### Control of the band gap of Cs2PdI6 (I4/mmm) by the thickness of a film with (100) faces

Using PBE in GPAW, we determine the thickness of a film with (100) faces at which Cs2PdI6 (I4/mmm) attains a band gap of 0.481 eV, to within 0.008 eV. We compute this quantity only at 4.6, 9.2, 13.8 and 18.5 Å.

We start at 9.2 Å and obtain 0.907 eV. Being too high, this result needs a second run to indicate the direction. At 18.5 Å, we obtain 0.485 eV. With this value inside the tolerance around the target of 0.481 eV, the search concludes.